The aim is to find the share of Si replaced by Ge at which Si2N2O (Cmc2_1) has a formation energy of −0.69 eV/atom to within 0.05 eV/atom. Each run is a SevenNet-l3i5 calculation in SevenNet 0.13.0. Runs are restricted to 0, 25, 50, 75 and 100 %, with no intermediate settings possible.

The search begins at 50 %, with a result of −1.11 eV/atom. The result falls short of the target. A run at 25 % shows which way to move, giving −1.39 eV/atom.

The step went the wrong way, so we try the other side, at 75 %, and obtain −0.83 eV/atom. The last step did not go far enough. Continuing in the same direction to 100 % yields −0.57 eV/atom. The search ends without a match. The results at 75 % and 100 %, which are neighbours among the available settings, bracket −0.69 eV/atom, yet both fall outside the tolerance. 100 % comes closest, at −0.57 eV/atom. Linear interpolation puts the target near 88 %.